Which of 9 crystals that contain mercury comes to an effective electron mass of 0.625 mₑ, within 0.020 mₑ, was determined through successive LDA calculations in CP2K 2026.2, one candidate per run. Values of the minimum direct gap from earlier calculations are available for all candidates and are given in the table.

| candidate | structure | minimum direct gap (eV) |
|---|---|---|
| ZnHgS2 | P3m1 | 0.325 |
| CaHgSO | P6_3mc | 0.691 |
| Mg3HgS4 | P-4m2 | 1.647 |
| Zn4HgTe5 | R3m | 0.561 |
| Cd4HgS5 | Imm2 | 0.497 |
| Mg5HgS6 | P3m1 | 1.232 |
| HgPb3Se4 | R3m | 0.681 |
| ZnCd2HgS4 | Pm | 0.588 |
| Mg3HgF8 | Pmmm | 2.796 |

The choice was guided by earlier results for crystals that contain mercury, in which a larger minimum direct gap usually accompanied a larger effective electron mass. The first candidate is CaHgSO, whose effective electron mass comes out as 0.154 mₑ. Since the value falls short of the target, the next candidate is Mg3HgF8, whose minimum direct gap is larger at 2.796 eV. Its result is 0.636 mₑ. This crystal is therefore the one that was sought, and the search ended there.